At which thickness of a film with (110) faces does the minimum direct gap of HgSe (zinc blende) come to 0.554 eV? The answer is found by calculations with r2SCAN+D3(BJ) in VASP. A deviation of up to 0.020 eV is accepted. Before these calculations, the structures had been relaxed with PBEsol. Only the settings 6.6, 8.8, 10.9 and 13.1 Å are available for runs.

A first calculation is made at 13.1 Å. It returns 0.449 eV. An extreme setting was used first. Its result is too low. This leaves the settings on one side only. The workflow selects 10.9 Å from them and obtains 0.542 eV. The target of 0.554 eV is met at 10.9 Å, with 0.542 eV.